A volume per atom of 20.959 Å³ is wanted, within 0.200 Å³. The candidates are 13 crystals that contain arsenic. Each is calculated in turn, with PET-OMat-S+D3(BJ) in UPET 0.3.1. The mean atomic mass is already known for each candidate. It is listed below.

```
candidate          mean atomic mass (u)
Ga4SbAs3 (Cmc2_1)                 78.18
Si2AsP (Cm)                       40.52
Al6SbAs5 (P31m)                   54.86
CdSiAs2 (I-42d)                   72.58
Al3Ga2SbAs4 (R3m)                 64.18
Al2InAsP2 (Imm2)                  50.94
Ga2In2Sb3As (Cm)                 101.16
AlInAsN3 (P2_1)                   43.12
Al5As2P3 (I-4m2)                  37.77
Al3SbAs2 (Imm2)                   58.76
Al2AsP (P3m1)                     39.96
AlGa4As5 (I-4)                    68.05
AlInAsP (Pm)                      61.92
```

Earlier results for crystals that contain arsenic show that those with a higher mean atomic mass mostly have a larger volume per atom. This is used to guide the choice.

For Al6SbAs5, taken first, a volume per atom of 23.742 Å³ is found.

Too high a value is found. Next comes Si2AsP, whose mean atomic mass is lower, at 40.52 u. The result is 20.856 Å³.

This crystal is accordingly the one looked for, and no further crystals are examined.